The task is to find, among 9 crystals that contain tantalum, one whose formation energy is -0.905 eV/atom to within 0.100 eV/atom. Each candidate is calculated separately with r2SCAN in VASP. We begin from earlier calculations, which give the following mean nearest-neighbour distance for the candidates.

```
candidate          mean nearest-neighbour distance (Å)
TaWSi4 (P4/nmm)                                 2.6227
Ba2TiTaO6 (Fm-3m)                               2.1912
Hf2TaAlO8 (I-4)                                 1.8933
TaWSi3Ge (Cm)                                   2.6372
Ta3V2N5 (Amm2)                                  2.1558
ZrTa3Nb2N3 (Cm)                                 2.1549
TiTaNbRu3 (Amm2)                                2.6537
Ta2WMoP4 (Pmm2)                                 2.4784
ZrTaSi4 (C2/m)                                  2.5295
```

The choice is guided by earlier results for crystals that contain tantalum, in which a larger mean nearest-neighbour distance mostly comes with a higher formation energy. Our first choice is Hf2TaAlO8, and its formation energy is -3.535 eV/atom. The value falls short of the target, which points to a crystal with a larger mean nearest-neighbour distance. Ta2WMoP4 has 2.4784 Å, and its calculation gives -0.756 eV/atom. This is too high, so the next candidate should have a smaller mean nearest-neighbour distance: Ba2TiTaO6, with 2.1912 Å. It gives -3.368 eV/atom. To summarize the outcome: the wanted crystal should have a mean nearest-neighbour distance between 2.1912 Å and 2.4784 Å, judging by the results and by the rule used throughout. None of the untried candidates lies there, so the search stops without a match. For reference, the closest value is -0.756 eV/atom, found for Ta2WMoP4.